We sought, among 12 crystals of space group P-3m1, a crystal with a volume per atom of 16.95 Å³, within 0.20 Å³. The volume per atom was calculated for one candidate at a time with PBE+U in VASP. For all candidates, the mean atomic mass is available beforehand, as listed below.

| candidate | mean atomic mass (u) |
|---|---|
| Cs3YV2O8 | 51.25 |
| RbK2V3O8 | 31.75 |
| K3TmV2O8 | 36.86 |
| K2Fe2Bi2O7 | 55.37 |
| K3YV2O8 | 31.15 |
| BaNi2Si2O8 | 33.76 |
| Gd4Mn2P5 | 81.25 |
| GdNbV4 | 75.65 |
| TlNiSnO4 | 63.68 |
| BaV2Zn2O8 | 38.31 |
| SrCa3V2O9 | 30.25 |
| Li11Gd2Pb5 | 79.27 |

Earlier results for crystals of space group P-3m1 show that those with a higher mean atomic mass mostly have a larger volume per atom, and this trend was used to guide the choice of candidates.

We began with Cs3YV2O8, obtaining a volume per atom of 19.96 Å³. Being above the target, this result points to a lower mean atomic mass. SrCa3V2O9, with 30.25 u, was therefore calculated next and gives 14.12 Å³. A straight line through the last two results puts the target at a mean atomic mass of about 40.43 u. Of the remaining candidates, BaV2Zn2O8 comes closest (38.31 u), and it gives 18.16 Å³. Joining the last two points by a straight line suggests a mean atomic mass of roughly 35.90 u. We therefore calculated K3TmV2O8 (36.86 u), the closest of those left, obtaining 16.90 Å³. This crystal is therefore the one sought, and the search ends here.